Mg3ZnO4 (P4/mmm): setting the band gap by strain along [001] under uniaxial stress

Calculations in FLEUR MaX-R8.1 with PBE are used here. They should find the strain along [001] under uniaxial stress at which Mg3ZnO4 (P4/mmm) reaches a band gap of 2.578 eV, within 0.010 eV. Each run must use one of the listed settings. These are -3.6, -2.4, -1.2 and 0 %.

At 0 %, the first run gives 2.492 eV. The first run used the setting at one end of the range. Its result was too low. Only settings on one side remain, so -2.4 % comes next. It gives 2.668 eV. Draw a straight line through the last two results. It hits the target at about -1.2 %. We run the nearest setting, -1.2 %, and get 2.580 eV. It meets the tolerance. In total the search took three runs.